Among 11 crystals of two elements, we look for one whose band gap lies within 0.2 eV of 0.8 eV. The calculations use VASP 6.6.1 at the HSEsol level, one candidate at a time. These calculations start from structures that had already been relaxed with PBEsol.

The candidates, with their known values of mean atomic mass, are as follows.

```
candidate,mean atomic mass (u)
HfO2 (rutile),70.16
Ga2O3 (R-3c),37.49
WO2 (rutile),71.95
SbO2 (C2/c),51.25
Na3Sb (Fm-3m),47.68
SiSn (Imm2),73.40
MgTe (zinc blende),75.95
Si3Ge5 (P-43m),55.93
IrSi (P2_13),110.15
GaSb (wurtzite),95.74
HgF2 (fluorite),79.53
```

In earlier results for crystals of two elements, crystals whose mean atomic mass is higher mostly have a band gap that is smaller. This trend steers the search.

First, IrSi is calculated, giving 0.0 eV. The last result is short of the target, so the search moves to GaSb, which has a lower mean atomic mass (95.74 u). It returns 0.7 eV. That matches the target within the tolerance, and the search stops.